### A search over the pressure for a target density in YTaO4 (P-4m2)

Here I looked for the pressure that gives YTaO4 (P-4m2) a density of 8.41 g/cm³, allowing a deviation of 0.02 g/cm³. All runs used PBEsol in SIESTA 5.4.2. Keep in mind that we can only run the calculations at 0, 2.5, 5, 7.5 and 10 GPa, so the answer has to be one of those settings.

At 0 GPa, the starting point, the result is 8.21 g/cm³.

The current result is too low, and pressure raises the density. Putting those two together, the next setting to try was 5 GPa. It gave 8.42 g/cm³.

This result is within the tolerance, which ends the search.

By interpolation between the runs, the setting for exactly 8.41 g/cm³ is about 4.76 GPa.